To find the pressure that brings the mean nearest-neighbour distance of Cd2TeO (P3m1) to 2.362 Å (within 0.002 Å), a series of PBE calculations was run in Quantum ESPRESSO. Runs are available only at 0, 1, 2 and 4 GPa.

Run 1 was made at 4 GPa and gave 2.343 Å.
The value so far is too low. Since pressure usually brings the atoms closer together, the next run moves to 2 GPa, which gives 2.361 Å.
Since this is within tolerance, the search ends after two runs.